For NiB (Cmcm), the pressure was sought at which the change in volume per atom equalled -1.163 % to within 0.200 %. All runs used PET-OMat-S in UPET. Only the settings 3, 6, 9 and 12 GPa were available for runs.

At 6 GPa, the initial run yielded -2.207 %. The first value was below the target. A probe at 3 GPa was made next and yielded -1.139 %. This satisfied the target value, -1.163 %, within the tolerance. The search was stopped after two runs. For reference, interpolating between the runs gave about 3.07 GPa for exactly -1.163 %.